Searching among crystals that contain germanium for a target elastic constant C33

Which of 11 crystals that contain germanium has an elastic constant C33 of 446.7 GPa, to within 10.0 GPa? To answer this, the elastic constant C33 is calculated with PET-MAD-S 1.6 in UPET 0.3.1 for one candidate at a time. For each candidate, the mean nearest-neighbour distance has been determined in earlier calculations. These values are collected below.

```
candidate          mean nearest-neighbour distance (Å)
HfSi4GeN8 (R3m)                                 1.8609
Si7Ge3C4 (R3m)                                  1.9989
HgGeTeS (P4/mmm)                                2.8660
VSiGe (I4mm)                                    2.5869
GeSn2Pb (R3m)                                   2.7360
TaPdGe (P4/nmm)                                 2.5944
VGe2B (R3m)                                     2.2868
Ge2Sn2Se3S (R-3m)                               2.8661
RuGe2 (I4/mcm)                                  2.5411
Ge3TeS2 (P-3m1)                                 2.7791
HfSiGe2 (R3m)                                   2.4594
```

Previous results for crystals that contain germanium indicate that the elastic constant C33 is mostly lower where the mean nearest-neighbour distance is larger. This relation informs the selection. For HfSiGe2, the first candidate, the calculation yields 137.3 GPa. Since the value falls short of the target, the next candidate should have a smaller mean nearest-neighbour distance. The choice falls on HfSi4GeN8 (1.8609 Å), which gives 532.4 GPa. A linear estimate from the last two results suggests a mean nearest-neighbour distance of roughly 1.9907 Å. Among the candidates left, Si7Ge3C4 (1.9989 Å) is nearest, and its calculation yields 321.2 GPa. On the basis of the results obtained so far and the criterion that guided the search, the desired crystal would be expected to have a mean nearest-neighbour distance between 1.8609 Å and 1.9989 Å. None of the remaining candidates falls within this interval, and the search therefore ends without a match. The closest result was that of HfSi4GeN8, at 532.4 GPa.